Selection among crystals of space group I4/mcm by volume per atom

This search looks for a crystal with a volume per atom of 10.89 Å³, within 0.50 Å³, among 10 crystals of space group I4/mcm. Each candidate is calculated separately with PBE as implemented in VASP.

The table below gives the known mean atomic mass of every candidate.

```
candidate  mean atomic mass (u)
MgS                          28
P                            31
AlN                          20
Ti2B                         36
As2S                         61
BSe                          45
Ba                          137
GaBiSe3                     103
Be2S                         17
Si                           28
```

Earlier results for crystals of space group I4/mcm show that those with a higher mean atomic mass mostly have a larger volume per atom. This guides the choice of candidates.

For the first candidate, P, the volume per atom comes out as 20.70 Å³. This is above the target, so a crystal with a lower mean atomic mass is taken next: Be2S, with a mean atomic mass of 17 u. It gives 11.19 Å³. With this result the target of 10.89 Å³ is met within the tolerance, and the search among the crystals ends here.